This search seeks the biaxial strain in the (001) plane at which the minimum direct gap of SiGeO4 (Cmmm) equals 2.65 eV within 0.01 eV, computed with PBE in Quantum ESPRESSO. Calculations are available only at -0.8, 0, +0.8 and +1.6 %.

A first calculation at 0 % yields 2.74 eV. This is too high, and one run does not show the direction, so a second run follows at -0.8 %. It gives 2.83 eV. A linear estimate from the last two runs points to about +0.80 %. We run the nearest setting, +0.8 %, and obtain 2.65 eV. This is within tolerance of the target, and no further runs are needed.